At what biaxial strain in the (001) plane does the maximum zone-centre phonon frequency without LO shift of AlGa2As3 (Imm2) reach 340 cm⁻¹, to within 2 cm⁻¹? This question is addressed here by calculations with GFN1-xTB in tblite 0.8.0. The set of settings at which calculations were possible is limited to -2, -1, 0, +1 and +2 %.

The starting point is 0 %, for which the calculation returns 325 cm⁻¹.
The result falls short of the target, but one run alone does not show which way to move. A second run at +2 % gives 310 cm⁻¹.
On a linear estimate from the last two points, the target should be reached at roughly -2.0 %. At -2 %, the nearest setting available, the calculation gives 340 cm⁻¹.
The target is thus reached within the tolerance, and the search ends here.